For SrHfO3 (I4/mcm), we look for the biaxial strain in the (001) plane at which the density comes to 7.89 g/cm³ within 0.01 g/cm³. All runs use PET-MAD-S 1.6+D3(BJ) and are done in UPET. Runs can be done at -2.4, -1.6, -0.8 and 0 %, but not at any setting in between or beyond.

Our starting point is 0 %, which gives 7.70 g/cm³. So far the value is too low. Since stretching a crystal usually lowers its density, the next setting to try is −0.8 %, which gives 7.80 g/cm³. From a straight line through the two latest results, the target should be reached at about −1.52 %. Running at −1.6 %, the nearest option, gives 7.89 g/cm³. That is close enough to the target of 7.89 g/cm³, so the search ends after three runs.